The task was to set the pressure so that Ga2Fe3Co3C (P4mm) had a change in volume per atom of -3.1 %, within 0.1 %. Calculations with PBE in VASP answered it. The answer had to come from runs at 1.5, 3, 4.5 and 6 GPa. Those were the only settings allowed.

The search began at 1.5 GPa, which gave -0.8 %.

The first run sat at the edge of the available settings, and its value came out too high. That left one side to search. 3 GPa came next and gave -1.6 %.

From the last two runs, a straight line gave about 5.8 GPa. We took 6 GPa, the closest available. It gave -3.0 %.

That fell within the tolerance. No further run was needed.